The search covers 12 crystals that contain oxygen, and ends when a candidate with a density of 5.301 g/cm³, within 0.070 g/cm³, is found. Each r2SCAN calculation is done in VASP.

Known values of mean atomic mass for the candidates are as follows.

```
candidate,structure,mean atomic mass (u)
SrCaNb2O6,P4/mmm,41
CuH4Cl2O2,C2/m,19
HfNb3O8,Immm,49
Ba3Sr2CaO6,P-62m,60
Ba2TiSnO6,Fm-3m,54
Sr6GaBiO2,P4/mmm,84
Mg4ZnCdO6,P-3m1,31
Zr2HfPb3O9,P3m1,75
AgNbO3,R-3,50
Mg3ZnSn2O8,R-3m,36
Na2TaSbO6,P2_1/c,44
AlGaO3,cubic perovskite,29
```

For crystals that contain oxygen, previous results suggest that the density is mostly higher when the mean atomic mass is higher, and the candidates are chosen with this in mind.

1. The first candidate is AgNbO3, with a density of 6.124 g/cm³.
2. The value is above the target. The next candidate has a lower mean atomic mass: SrCaNb2O6, at 41 u, which gives 5.241 g/cm³.

This crystal is therefore the one that was looked for, and no further candidates need checking.